# Crystals of three elements screened for a given band gap

This search went through 12 crystals of three elements to find one with a band gap of 6.60 eV, within 0.30 eV, with the band gap obtained for each candidate in turn from HSE06 calculations in the unnamed code. The crystal structures had been relaxed beforehand with PBEsol.

Before the search, the mean atomic mass of every candidate was already known. The values are listed here.

```
candidate         structure  mean atomic mass (u)
TaVSe5                 I4mm                  89.5
YSc2N3               I4/mmm                  36.8
TiPb2O6                C222                  62.0
Si6GeSn3                R3m                  59.7
ZrSiO4             I4_1/amd                  30.6
SnPb3O                Pm-3m                 151.3
SnSiO4                P-3m1                  35.1
MgSnO2               Pmn2_1                  43.8
MnGaNi             P6_3/mmc                  61.1
Sc2Si2O7               C2/m                  23.5
In3Sb2P                P3m1                 103.2
CsSnBr3    cubic perovskite                  98.3
```

The choice of the next candidate followed earlier results for crystals of three elements, in which a higher mean atomic mass was mostly accompanied by a smaller band gap.

The search began with SnPb3O. Its band gap was calculated as 0.00 eV. That was too low, so a crystal with a lower mean atomic mass came next: MgSnO2, whose mean atomic mass was 43.8 u. It gave 1.69 eV. The result was below the target, and we moved to a lower mean atomic mass with Sc2Si2O7 (23.5 u), which gave 6.46 eV. This was the crystal in question, found after three runs.